The biaxial strain in the (0001) plane at which the band gap of SiC (wurtzite) reaches 3.94 eV within 0.01 eV is sought. It is determined by B3LYP calculations with Quantum ESPRESSO. All structures had been relaxed with PBEsol before the values were calculated. Runs are restricted to -1, -0.5, 0, +0.5 and +1 %, and no other settings can be used.

Starting at 0 %, the result is 3.88 eV. This is too low, and the direction is not yet known, so a second run is made at -1 %. It gives 3.75 eV. From a straight line through the last two results, the target is expected at about +0.46 %. The run at +0.5 %, the nearest possible, gives 3.94 eV. Since the target is reached within the tolerance, the search is complete.